Looking among 12 crystals of space group P2_1/c for a volume per atom of 24.97 Å³ within 0.60 Å³. Volume per atom is calculated for one candidate at a time, with PBE in VASP 6.6.1.

Each candidate with its known mean atomic mass:

```json
[
  {"candidate": "CsV2AuPt", "mean atomic mass (u)": 125.4},
  {"candidate": "BaCoSi", "mean atomic mass (u)": 74.8},
  {"candidate": "NbMoO4", "mean atomic mass (u)": 42.1},
  {"candidate": "HfO2", "mean atomic mass (u)": 70.2},
  {"candidate": "HfSe2", "mean atomic mass (u)": 112.1},
  {"candidate": "SiS2O6", "mean atomic mass (u)": 20.9},
  {"candidate": "Pb2O3", "mean atomic mass (u)": 92.5},
  {"candidate": "Ni2SiGe", "mean atomic mass (u)": 54.5},
  {"candidate": "K2SnBr6", "mean atomic mass (u)": 75.1},
  {"candidate": "ZnAg2O2", "mean atomic mass (u)": 62.6},
  {"candidate": "VMnO4", "mean atomic mass (u)": 28.3},
  {"candidate": "HfSnS4", "mean atomic mass (u)": 70.9}
]
```

In earlier results for crystals of space group P2_1/c, the volume per atom is mostly larger when the mean atomic mass is higher. This is used to pick candidates.

1. Beginning with HfSnS4, the result is 22.85 Å³.
2. That is too low, so the next candidate has a higher mean atomic mass: K2SnBr6, with 75.1 u. It gives 36.30 Å³.
3. To bring the result down, BaCoSi was tried, having a lower mean atomic mass of 74.8 u. It gives 25.12 Å³.

It is within tolerance, so this is the crystal sought.